## Search among films that contain scandium for a target ionisation energy

Among 16 films that contain scandium, one with an ionisation energy of 4.3 eV, within 0.1 eV, is sought. The ionisation energy is calculated for one candidate after another with PBEsol in SIESTA. The band gap of each candidate is known from earlier calculations and is listed below.

```
candidate        crystal structure                    film  band gap (eV)
ScTaO4(001)                   P2/c                  10.1 Å            3.3
ScCoTe(110)           half-Heusler                   4.2 Å            0.3
ScZnInO4(11-20)                R3m                   5.1 Å            1.8
ScGaN2(11-20)                 P3m1                   5.0 Å            1.6
Sc2In3N5(110)                    –  8 Å, Sc at the surface            0.0
Sc3In2N5(100)                 C2/m                  18.6 Å            0.4
LuMg2ScGa2(110)                  –  9 Å, Lu at the surface            0.2
ScAlInN3(11-20)               P3m1                   6.2 Å            0.3
Cs2NaScI6(110)               Fm-3m                  16.8 Å            2.1
Sc3AlN4(010)                  C2/m                   7.7 Å            0.5
YSc2InN4(010)                 C2/m                   8.2 Å            0.7
Ba3Sc2O6(101)               I4/mmm                   8.1 Å            2.8
BaLaScHfO6(001)                  –  9 Å, Sc at the surface            3.6
ScInN2(11-20)                 R-3m                   9.8 Å            0.5
ScN(110)                 rock salt                   9.6 Å            0.3
Sc2O3(10-11)                  R-3c                   8.8 Å            3.5
```

Earlier results for films that contain scandium show that a larger band gap mostly goes with a higher ionisation energy. This is used to guide the choice.

An ionisation energy of 6.5 eV is obtained for the first candidate, ScTaO4(001). The result exceeds the target, and a candidate with a smaller band gap is therefore chosen, namely YSc2InN4(010) (0.7 eV). It yields 3.2 eV. A straight line through the last two results places the target at a band gap of about 1.6 eV. Of the remaining candidates, ScGaN2(11-20) comes nearest (1.6 eV) and gives 4.2 eV. The target value of 4.3 eV is reached with this crystal, after three runs in total.